### Which crystal to pick among crystals that contain magnesium for a target band gap

Using HSE06 in the unnamed code, the band gap was calculated for one candidate at a time, to find which of 12 crystals that contain magnesium reaches 0.9 eV, within 0.2 eV. The crystal structures were relaxed beforehand with PBEsol, a different method from the one used for the values here. The mean atomic mass of every candidate is already known and is listed below.

\begin{tabular}{lrr}
\hline
candidate & structure & mean atomic mass (u) \\
\hline
Mg2ZnCdO4 & P4mm & 36.3 \\
MgTe3 & P-42\_1m & 101.8 \\
MgTa2SiO8 & P2 & 45.2 \\
MgZn4O5 & R3m & 36.6 \\
Li4MgZnSiGeO8 & Pm & 21.6 \\
CaMg2Hg3O6 & C2/m & 65.5 \\
MgS & NiAs type & 28.2 \\
MgZnSn2O6 & R3 & 42.3 \\
MgZrTa2O8 & P2 & 50.5 \\
MgO & rock salt & 20.2 \\
MgSc2HfO6 & R3 & 38.9 \\
Mg6ZnO7 & R-3m & 23.1 \\
\hline
\end{tabular}

The choice is guided by earlier results for crystals that contain magnesium. In these, crystals with a higher mean atomic mass mostly have a smaller band gap. The search begins with MgS, which gives 4.5 eV. The result lies above the target. We therefore moved to a higher mean atomic mass and tried MgZrTa2O8 (50.5 u), which gives 5.5 eV. Contrary to the rule of thumb, MgZrTa2O8 took the value further from the target. The mean atomic mass is evidently not the only factor, so the search carries on. Since the value is too high, the next candidate should have a higher mean atomic mass. That is MgTe3, at 101.8 u, and it yields 1.0 eV. That settles it. This crystal is the one looked for, after three runs in total.